We searched for the biaxial strain in the (001) plane at which Cr2As (P4/nmm) had a strain normal to the plane of 1.211 %, allowing a deviation of 0.100 %. All runs used LDA in Quantum ESPRESSO. We restricted ourselves to -2, -1, +1 and +2 %, because no calculations could be carried out at any other setting.

We began with a run at +2 %, which gave -1.402 %. We were too low at this stage. Since a crystal that is stretched in a plane usually gets thinner across it, we moved to +1 %, on the side that should correct this. That run gave -0.659 %. We had moved the right way but not far enough. The next run, further on at -1 %, gave 0.616 %. The last two runs defined a straight line, which met the target at about -1.9 %. We chose -2 % as the nearest setting, and it gave 1.207 %. The run at -2 % gave 1.207 %, which met the target. In total we made four runs.

Here are all of the runs from this walkthrough, listed in the order they were made.

<table>
<tr><th>strain (%)</th><th>normal strain (%)</th></tr>
<tr><td>2</td><td>-1.402</td></tr>
<tr><td>1</td><td>-0.659</td></tr>
<tr><td>-1</td><td>0.616</td></tr>
<tr><td>-2</td><td>1.207</td></tr>
</table>